The question is at which pressure the minimum direct gap of Si2GeN4 (Pm) reaches 4.411 eV, within 0.020 eV. Calculations with MS2 in VASP 6.6.1 answer it. The geometries come from a prior relaxation with PBEsol. No runs can be made at settings other than 0, 5, 10 and 15 GPa.

The first setting is 0 GPa. It yields 4.040 eV.

Run 1 used the outermost setting. The value was below the target. Settings past this end do not exist. The search therefore continues inward with 10 GPa. This run gives 4.406 eV.

This matches the target of 4.411 eV closely enough. The search ends.